Searching crystals of space group P3m1 for a chosen density

Using rev-vdW-DF2 in Quantum ESPRESSO, we will calculate the density of 9 crystals of space group P3m1 one by one until we find one at 6.53 g/cm³, allowing a deviation of 0.20 g/cm³. We already know the mean atomic mass of all candidates. It is listed below.

| candidate | mean atomic mass (u) |
|---|---|
| TaMo2Te4Se2 | 115.69 |
| Hf2Ge2SnC | 105.49 |
| AlBN2 | 16.45 |
| Pb3As4P2Cl4 | 86.54 |
| NbGe2AsTe5 | 105.68 |
| W2SeS3 | 90.47 |
| AlGe2SbS5 | 50.48 |
| GePb5C4 | 115.67 |
| Al3B3As2N4 | 26.60 |

Earlier results for crystals of space group P3m1 show that those with a higher mean atomic mass mostly have a higher density. We can use this to guide the choice.

As a first try, AlGe2SbS5 gives 4.09 g/cm³.

Because the result is too low, we choose Pb3As4P2Cl4, whose mean atomic mass of 86.54 u is higher. Its result is 5.34 g/cm³.

This is too low, so a crystal with a higher mean atomic mass is taken next: NbGe2AsTe5, with 105.68 u. It gives 6.53 g/cm³.

This time NbGe2AsTe5 gives 6.53 g/cm³, which is within the tolerance. We can stop after three runs.